Goal: find one of 9 crystals that contain beryllium with a minimum direct gap of 1.1 eV, within 0.1 eV. Candidates are calculated one by one with revPBE in SIESTA 5.4.2.

The mean atomic mass is already known for each candidate:

| candidate | structure | mean atomic mass (u) |
|---|---|---|
| BeCd2HgS4 | Pm | 70 |
| BeSe | zinc blende | 44 |
| ZnBeSe2 | P3m1 | 58 |
| BeTe | wurtzite | 68 |
| ZnBeCd2Se4 | Pm | 77 |
| La2BeSnO6 | R-3 | 50 |
| BeTe | zinc blende | 68 |
| BeSe | wurtzite | 44 |
| BeCd2HgSe4 | Pm | 94 |

The choice follows a trend seen in earlier results for crystals that contain beryllium. When the mean atomic mass is higher, the minimum direct gap is mostly smaller.

First we calculate BeCd2HgSe4. The minimum direct gap is 0.6 eV. Too low. We pick a candidate with a lower mean atomic mass, ZnBeCd2Se4 (77 u). The result is 1.1 eV. This crystal meets the target of 1.1 eV. The search ends here.